Runs with PET-OMat-S in UPET were used to locate the strain along [100] under uniaxial stress at which the lattice thermal conductivity at 300 K of Al2GaN3 (I4/mmm) equals 14.88 W/(m K) to within 0.30 W/(m K). The set of possible settings is fixed: 0, +1, +2 and +3 %.

The first run, at 0 %, gives 20.57 W/(m K). The opening run was at the limit of the settings and gave too high a value. All other settings are therefore on the same side, and +1 % came next. It returned 18.34 W/(m K). A straight line through the last two runs reaches the target at about +2.6 %. The nearest available setting is +3 %, which gives 14.68 W/(m K). That is within the tolerance, so the search stops here.